# How the density of GaIn2Sb2As (Pmn2_1) responds to strain along [100] under uniaxial stress

The target is a density of 5.74 g/cm³ for GaIn2Sb2As (Pmn2_1), with a tolerance of 0.01 g/cm³. The setting varied is the strain along [100] under uniaxial stress. Each run uses LDA in CP2K 2026.2. The set of possible settings was limited to -1.2, 0, +1.2 and +2.4 %.

At 0 %, the calculation yields 5.77 g/cm³. The value obtained so far is too high. Since stretching a crystal usually lowers its density, the search moves to +2.4 %. This run gives 5.71 g/cm³. A linear estimate from the last two points puts the target near +1.2 %. We run at +1.2 %, the closest setting available. The result is 5.74 g/cm³. The result falls within the tolerance. In total, the search took three runs.